Which of these 13 crystals of space group R-3m has an elastic constant C11 of 129.38 GPa, to within 10.00 GPa? We find out by calculating candidates one after another with SevenNet-0 in SevenNet 0.13.0. We already have the mean nearest-neighbour distance of every candidate from earlier calculations. The table sums it up.

```json
[
  {"candidate": "TiNb2C", "mean nearest-neighbour distance (Å)": 2.3838},
  {"candidate": "Mg6ZnS7", "mean nearest-neighbour distance (Å)": 2.5997},
  {"candidate": "GdScTe2", "mean nearest-neighbour distance (Å)": 2.9768},
  {"candidate": "Ni3SnPbS2", "mean nearest-neighbour distance (Å)": 2.3589},
  {"candidate": "CaLi4CdSn2", "mean nearest-neighbour distance (Å)": 2.8394},
  {"candidate": "ScZn2Al3O8", "mean nearest-neighbour distance (Å)": 1.9549},
  {"candidate": "In2TeN", "mean nearest-neighbour distance (Å)": 2.6529},
  {"candidate": "HgSbSe2", "mean nearest-neighbour distance (Å)": 2.9493},
  {"candidate": "ZrTaCN", "mean nearest-neighbour distance (Å)": 2.2539},
  {"candidate": "Nb2Mn3Mo", "mean nearest-neighbour distance (Å)": 2.6213},
  {"candidate": "Sr3Ta2O8", "mean nearest-neighbour distance (Å)": 2.0059},
  {"candidate": "Eu2SeO", "mean nearest-neighbour distance (Å)": 2.7432},
  {"candidate": "Zr3NbO8", "mean nearest-neighbour distance (Å)": 2.1982}
]
```

For crystals of space group R-3m, earlier results point to a trend: as the mean nearest-neighbour distance goes up, the elastic constant C11 mostly goes down. So a larger mean nearest-neighbour distance suggests a lower elastic constant C11, and we pick accordingly. We start with TiNb2C. Its elastic constant C11 is 263.25 GPa. Since the value is too high, we try Eu2SeO, which has a larger mean nearest-neighbour distance of 2.7432 Å. Result: 86.15 GPa. A linear estimate from the last two points lands at about 2.6555 Å for mean nearest-neighbour distance. The closest remaining candidate is In2TeN (2.6529 Å), which gives 58.03 GPa. The result for In2TeN moved away from the target, against the rule of thumb, so mean nearest-neighbour distance is clearly not the whole story. We carry on. We fell short, so the next pick has a smaller mean nearest-neighbour distance. That is Mg6ZnS7, with 2.5997 Å, giving 123.26 GPa. That matches the target of 129.38 GPa, and the search ends with this crystal.